We search 9 crystals that contain nickel for a density of 7.8 g/cm³, within 0.5 g/cm³. Each candidate needs its own calculation. These use PBE in the unnamed code. The following table gives the known mean atomic mass of every candidate.

```
candidate	structure	mean atomic mass (u)
NiN2	I4/mmm	28.9
Ti3Al4Ni	P4/mmm	38.8
TiNi3Si4	Pmm2	42.0
NiPt5	P4/mmm	172.3
AlNi5	P-3m1	53.4
Ni3Cu2	I4/mmm	60.6
Al5Co2Ni3	P4/mmm	42.9
NiSi	WC type	43.4
NiPt4	P6_3/mmc	167.8
```

Earlier results for crystals that contain nickel show a trend. Those with a higher mean atomic mass mostly have a higher density. We use this to choose the next candidate.

1. The first candidate is NiSi. Its density comes out as 5.5 g/cm³.
2. The last result is too low. We therefore try Ni3Cu2, whose mean atomic mass of 60.6 u is higher. This gives 8.9 g/cm³.
3. Draw a straight line through the last two points. It meets the target at a mean atomic mass of about 55.0 u. We take AlNi5, with 53.4 u, which gives 7.8 g/cm³.

The value agrees with 7.8 g/cm³ within the tolerance. So this crystal is the one we wanted.